This search goes through 11 crystals that contain boron to find a volume per atom of 20.96 Å³, within 0.40 Å³. One candidate is calculated at a time, using r2SCAN+D3(BJ) in VASP 6.6.1.

The table below gives the mean atomic mass of each candidate, known in advance.

| candidate | structure | mean atomic mass (u) |
|---|---|---|
| GaBAs2 | R3m | 57.6 |
| B6AsN5 | Amm2 | 17.5 |
| InB3PN3 | Pmm2 | 27.5 |
| BSbP2 | P3m1 | 48.6 |
| InBPN | P-6m2 | 42.7 |
| InB2PN2 | P3m1 | 32.6 |
| B4SbN3 | P-6m2 | 25.9 |
| BSbN2 | R3 | 40.1 |
| InBSb2 | R3m | 92.3 |
| AlBAsN | P-6m2 | 31.7 |
| Al2InBN4 | Amm2 | 29.5 |

Earlier results for crystals that contain boron show that those with a higher mean atomic mass mostly have a larger volume per atom. This guides the choice of the next candidate.

First comes B4SbN3, with a volume per atom of 12.83 Å³.

The result is below the target. A crystal with a higher mean atomic mass is next, GaBAs2 at 57.6 u, and it gives 17.91 Å³.

The value lies below the target, so the next candidate needs a higher mean atomic mass. InBSb2, with 92.3 u, gives 25.84 Å³.

The search ends without a match. Based on the results so far and the rule that guided the search, the wanted crystal should have a mean atomic mass between 57.6 u and 92.3 u. None of the untried candidates falls in that range. The closest result was that of GaBAs2, at 17.91 Å³.